## The biaxial strain in the (0001) plane at which AlGaO3 (R-3) reaches a target volume per atom

At which biaxial strain in the (0001) plane does the volume per atom of AlGaO3 (R-3) come to 9.044 Å³, within 0.040 Å³? Calculations with PET-OMat-S, run in UPET, are used to find out. Runs can be carried out at -3, -1.5, 0, +1.5 and +3 %, and nowhere in between.

A first run at 0 % yields 9.411 Å³.

At this stage the result is too high. It is known that stretching a crystal usually gives it more volume, so the search moved to -3 %, which gave 9.024 Å³.

That is close enough to the target of 9.044 Å³, and the search stops after two runs.

An interpolation between the runs puts the point of exactly 9.044 Å³ at roughly -2.84 %.